## Search over share of Te replaced by S for a prescribed density in Zn4Te3Se (P-43m)

Calculations with PBEsol in VASP 6.6.1 were used to find the share of Te replaced by S that brings the density of Zn4Te3Se (P-43m) to 5.672 g/cm³ within 0.060 g/cm³. The computed settings are restricted to 0, 33.3, 66.7 and 100 %.

At 66.7 %, the first calculation yields 5.006 g/cm³.

Since the result falls short of the target and one run does not indicate the direction, a second calculation was made at 0 %. It yields 5.662 g/cm³.

This value lies within the tolerance of the target, and the search stops here.